This page records a search for the pressure that brings the c-axis lattice thermal conductivity at 300 K of AlBAs2 (P-4m2) to 76.9 W/(m K) (tolerance 0.2 W/(m K)), using PET-OMat-S in UPET. The only settings available for runs are 0, 2, 4 and 6 GPa.

Starting at 0 GPa, I get 68.9 W/(m K). The next run uses 2 GPa and gives 74.0 W/(m K). I chose it because the first run, made at the extreme setting, gave a result that was too low, so only settings on one side were left. A straight line through the last two runs reaches the target at about 3.1 GPa. The nearest setting available is 4 GPa, which gives 77.0 W/(m K). That is within the tolerance, so the search ends here.